A target density of states near the Fermi level among films with (110) faces

Which of 10 films with (110) faces has a density of states near the Fermi level of 1.109 states/eV per atom, within 0.040 states/eV per atom? We calculated the density of states near the Fermi level for one candidate at a time with r2SCAN in the unnamed plane-wave code. The mean nearest-neighbour distance of each candidate is already known from earlier calculations:

| candidate | crystal structure | film | mean nearest-neighbour distance (Å) |
|---|---|---|---|
| HfTiSi2Ge2(110) | F222 | 10.7 Å | 2.5551 |
| IrO2(110) | rutile | 9.6 Å | 1.9501 |
| CoSi2(110) | fluorite | 7.5 Å | 2.2846 |
| Ru(110) | fcc | 16.0 Å | 2.6089 |
| ScAl2GaP4(110) | P4/mmm | 5.2 Å | 2.4498 |
| Hf2TiC3(110) | I4/mmm | 9.0 Å | 2.1991 |
| PdPt2(110) | I4/mmm | 9.8 Å | 2.7353 |
| La3Ce2C10(110) | – | 14 Å, Ce at the surface | 1.7416 |
| NbO(110) | Pm-3m | 13.8 Å | 2.0779 |
| Zr3Si(110) | P4_2/n | 7.7 Å | 2.7645 |

Earlier results for films with (110) faces suggest that the density of states near the Fermi level is mostly higher where the mean nearest-neighbour distance is larger, and the search uses this as a guide. We began with CoSi2(110), which gives 0.585 states/eV per atom. That is too low, so next is a crystal with a larger mean nearest-neighbour distance: PdPt2(110), at 2.7353 Å. It gives 1.650 states/eV per atom. The last two results, taken on a straight line, point to a mean nearest-neighbour distance near 2.5064 Å. Next is HfTiSi2Ge2(110), closest at 2.5551 Å. It gives 0.416 states/eV per atom. From the last two runs, a linear estimate points to a mean nearest-neighbour distance of about 2.6563 Å. Ru(110), with 2.6089 Å, is closest among the rest and yields 1.099 states/eV per atom. That identifies the crystal sought, and no further candidates are needed.